The task was to find, among 11 crystals that contain barium, one whose formation energy was -0.8380 eV/atom within 0.0900 eV/atom. Candidates were calculated one at a time with PBE in GPAW 26.7.0.

Earlier calculations had given the mean nearest-neighbour distance for every candidate, as listed below.

```
candidate           mean nearest-neighbour distance (Å)
BaCuOF (P4/nmm)                                  2.4188
BaCaTa2O6 (I-42m)                                2.1845
Ba2CuTe3 (P-6)                                   2.8219
Ba2ZrTiO6 (Pmm2)                                 2.1558
Ba2MnNiO6 (P4/mmm)                               2.1097
Ba2ZrHfO6 (Fm-3m)                                2.2831
Ba2ZrHfSO5 (Imma)                                2.3032
Ba2S3 (I4_1md)                                   2.7284
Ba3SrTa2O9 (P-3m1)                               2.1969
Ba2TiMoO6 (Fm-3m)                                2.1870
BaZrSi2Ge2 (Imm2)                                2.6261
```

Earlier results for crystals that contain barium showed that those with a larger mean nearest-neighbour distance mostly had a higher formation energy, and this guided the choice.

The search began with Ba2MnNiO6, at -1.7369 eV/atom. The result was below the target, so Ba2ZrHfSO5 came next, at a larger mean nearest-neighbour distance of 2.3032 Å. It gave -3.0018 eV/atom. The step to Ba2ZrHfSO5 led away from the target, against expectation, so the mean nearest-neighbour distance did not tell the whole story. The search continued. To bring the value up, we picked Ba2CuTe3, with a larger mean nearest-neighbour distance of 2.8219 Å, and obtained -0.8264 eV/atom. That matched the target of -0.8380 eV/atom, so the search stopped after three runs.